Aim: the pressure that brings the Fermi velocity of NiPtRu2 (P2/m) to 3.14 ×10⁵ m/s, within 0.01 ×10⁵ m/s. Method: PBE in GPAW. I can run the calculations only at the following settings: 0, 3, 6 and 12 GPa.

At 0 GPa, the first calculation yields 3.00 ×10⁵ m/s. The first run, at the extreme end of the available settings, gave a result that was too low, so only the settings on one side of it remain. I continue with 3 GPa, which gives 3.04 ×10⁵ m/s. Drawing a straight line through the last two runs puts the target at roughly 10.5 GPa. I take 12 GPa, the nearest available, and get 3.14 ×10⁵ m/s. The result lies within the tolerance. I end the search after three runs.